### Locating a wanted change in volume per atom among point defects in crystals that contain sulfur

The question addressed here is which of 9 point defects in crystals that contain sulfur has a change in volume per atom of -1.189 %, within 0.200 %. The change in volume per atom is calculated with PBE+D3(BJ) in VASP for one candidate at a time.

The distance to the site's neighbours of each candidate, known from earlier calculations, is listed in the following table.

```
candidate    crystal structure                                                             defect  mean distance to neighbours (Å)
ReMoSeS3                  P3m1  P-doped, −3% biaxial strain in the (0001) plane, cell of 24 atoms                             2.45
TaMoTeS3                  P3m1                                         Bi-doped, cell of 24 atoms                             2.69
Sb2TeSeS                   R3m                                         Sn-doped, cell of 35 atoms                             2.72
TaTeS                    P-6m2                                                            12.5% N                             2.04
MoS2                  P6_3/mmc                                         In-doped, cell of 24 atoms                             2.54
ZrSnTeS3                  P3m1                                         Bi-doped, cell of 36 atoms                             2.78
NbMoS4                   P-6m2                                          N-doped, cell of 24 atoms                             2.01
Hf3Ta2Se4S6               P3m1                                          P-doped, cell of 45 atoms                             2.55
W2Se3S                    C2/m                                                           16.7% Cl                             2.54
```

Earlier results for point defects in crystals that contain sulfur show that those with a larger distance to the site's neighbours mostly have a larger change in volume per atom, and this trend guides the choice of candidates.

1. The first candidate is W2Se3S with 16.7% Cl, and its change in volume per atom is calculated to be -0.789 %.
2. Because the value exceeds the target, P-doped ReMoSeS3 is tried next, since its distance to the site's neighbours of 2.45 Å is smaller. It returns -1.097 %.

With this result, the crystal in question is identified as the one that was sought, after two runs in total.